### Search over strain along [001] under uniaxial stress for a specified transverse strain of ScIn2N3 (Cmc2_1)

This memo sets out a search for the strain along [001] under uniaxial stress giving ScIn2N3 (Cmc2_1) a transverse strain of 0.33 % within 0.03 %, using PBE calculations in GPAW. Calculations can only be run at the following settings: -1, -0.5, +0.5 and +1 %.

A first calculation at -0.5 % yields 0.16 %.

The result stands too low, and a crystal that is stretched in one direction usually shrinks across it. On that basis -1 % is chosen next and gives 0.32 %.

This meets the target of 0.33 % within tolerance. The search is complete after two runs.